Which of the crystals of four elements reaches a given formation energy

The question here is which of 12 crystals of four elements reaches a formation energy of −1.24 eV/atom, within 0.10 eV/atom. Candidates are calculated one after the other with PW91, using SIESTA 5.4.2.

The table below lists the mean atomic mass of each candidate, which was known before the search began.

```
candidate     structure  mean atomic mass (u)
NiPd2PtSi4           Pm                  72.4
Sr3Zn6SbAs5        P31m                  76.8
LiYTi2O6         Pmn2_1                  28.8
Cs2Sn2Br3Cl3      P-4m2                  84.9
BaTi2PbO6        P4/mmm                  53.6
Sr2ScVO6           I4/m                  36.7
GaIn2Sb2P          P3m1                  95.6
FeCoNiPt           Pmmm                  92.1
YAl2InN4           Cmmm                  39.2
LaCuNCl             R3m                  63.0
AlGaIn2N4           I-4                  47.8
BaPbSO5              Cm                  57.1
```

Within crystals of four elements, previous results show a link between the two properties: a higher mean atomic mass mostly means a higher formation energy. The next candidate is chosen with this in mind.

The search begins with NiPd2PtSi4, which gives −0.50 eV/atom. To bring the result down, the search picks a crystal with a lower mean atomic mass: BaPbSO5 (57.1 u). It gives −1.84 eV/atom. By a linear estimate from the last two results, the target corresponds to a mean atomic mass near 64.0 u. The closest remaining candidate is LaCuNCl (63.0 u), which yields −1.19 eV/atom. The search stops here, since this crystal is the one that was looked for.